The question addressed is at which biaxial strain in the (001) plane the volume per atom of GaInTe2 (I222) reaches 31.507 Å³, within 0.030 Å³. This is answered by MACE-MPA-0 calculations in MACE 0.3.16. Calculations can be carried out only at the following settings: -0.8, 0, +0.8 and +1.6 %.

A first run was made at 0 %, giving 31.289 Å³. With the value so far being too low, the search is moved towards +1.6 %, because stretching a crystal usually gives it more volume. This run gives 31.745 Å³. Drawing a straight line through the last two results gives about +0.76 % for the target. At +0.8 %, the nearest setting available, 31.513 Å³ was found. The tolerance is met, so the search is ended here.

A summary of all runs is given below, arranged in the order of their execution.

\begin{tabular}{lr}
\hline
strain (\%) & volume per atom (Å³) \\
\hline
0 & 31.289 \\
1.6 & 31.745 \\
0.8 & 31.513 \\
\hline
\end{tabular}